Which pressure gives SiC (zinc blende) a density of 3.241 g/cm³, to within 0.006 g/cm³? Runs with rev-vdW-DF2 in CP2K settle the question. Only the settings 0, 2, 4 and 8 GPa are available for runs.

A first calculation at 0 GPa gives 3.181 g/cm³. The current value is too low. From physics we know that pressure raises the density, so 4 GPa is the sensible next choice. It yields 3.240 g/cm³. With 3.240 g/cm³ at 4 GPa, the target is met, and the search ends after two runs.